The minimum direct gap is to be calculated, candidate by candidate, for 11 films that contain sodium until one matches 3.61 eV within 0.20 eV. All runs use r2SCAN in VASP 6.6.1. Earlier calculations give the mean nearest-neighbour distance of each candidate:

| candidate | crystal structure | film | mean nearest-neighbour distance (Å) |
|---|---|---|---|
| NaNO2(110) | Imm2 | 9.1 Å | 1.545 |
| Na2SeO4(010) | Fddd | 5.2 Å | 1.848 |
| NaInSe2(11-20) | R-3m | 6.0 Å | 2.692 |
| NaSbO3(11-20) | R-3 | 5.3 Å | 1.987 |
| NaBF4(001) | Cmcm | 3.4 Å | 1.562 |
| NaLuS2(11-20) | R-3m | 3.9 Å | 2.575 |
| NaYS2(11-20) | R-3m | 6.0 Å | 2.682 |
| KNaTe(001) | Pnma | 4.6 Å | 3.128 |
| NaZnSb(100) | P4/nmm | 4.4 Å | 2.761 |
| Na2TeO3(100) | Pma2 | 15.9 Å | 2.029 |
| RbNaF2(110) | P4/mmm | 13.2 Å | 2.473 |

Among films that contain sodium, previous calculations indicate that those with a larger mean nearest-neighbour distance tend to have a smaller minimum direct gap. The search uses this trend.

Starting with NaYS2(11-20), we obtain a minimum direct gap of 2.04 eV. To raise the result, the search moves to a smaller mean nearest-neighbour distance with RbNaF2(110) (2.473 Å), which gives 5.35 eV. From a straight line through the latest two points, the target corresponds to a mean nearest-neighbour distance of about 2.583 Å. We calculate NaLuS2(11-20) (2.575 Å), the closest match, and obtain 3.56 eV. After three runs, this crystal is identified as the one sought.